The task: among 13 crystals that contain titanium, find one with a maximum zone-centre phonon frequency without LO shift of 345.9 cm⁻¹, within 20.0 cm⁻¹. Each candidate is calculated in turn with MACE-MPA-0 in MACE 0.3.16.

The mean nearest-neighbour distance of every candidate is known from earlier calculations. Here they are.

| candidate | mean nearest-neighbour distance (Å) |
|---|---|
| Ba2LaTi3O8 (P4/mmm) | 2.161 |
| ScTiIr6B (F-43m) | 2.239 |
| Hf2TiTaSi4 (Pmmm) | 2.626 |
| YbLaTi2O6 (P4/mmm) | 2.100 |
| HfTiNb2O8 (I-42m) | 1.972 |
| Ti2TaN3 (P-6m2) | 2.169 |
| HfTiSiGeO8 (I-4m2) | 1.757 |
| ScTi3C4 (Cmmm) | 2.182 |
| TiNbAl2 (Heusler) | 2.802 |
| Sr3Ti2SnO9 (P4/mmm) | 2.136 |
| Ti3InN (Pm-3m) | 2.280 |
| Ti2CoNiSi2 (Pmn2_1) | 2.396 |
| ZrTi2Pb3O9 (Cmm2) | 2.022 |

Among crystals that contain titanium, a larger mean nearest-neighbour distance mostly goes with a lower maximum zone-centre phonon frequency without LO shift. Earlier results show this. We use it to pick the next candidate. We start with Ti2TaN3. The result is 537.9 cm⁻¹. Above target, so the search turns to a larger mean nearest-neighbour distance. Ti2CoNiSi2 has 2.396 Å and gives 407.4 cm⁻¹. A straight line through the last two results puts the target at a mean nearest-neighbour distance of about 2.503 Å. Of those left, Hf2TiTaSi4 comes nearest, at 2.626 Å. It gives 370.2 cm⁻¹. Linear estimate: mean nearest-neighbour distance near 2.776 Å. Of the remaining crystals, TiNbAl2 is closest (2.802 Å). The calculation gives 263.7 cm⁻¹. Summary of the search: four runs in total, and no crystal found. Judging by the results and the guiding rule, the wanted mean nearest-neighbour distance lies between 2.626 Å and 2.802 Å. No untried candidate has a value in this interval. Nearest was Hf2TiTaSi4, with 370.2 cm⁻¹.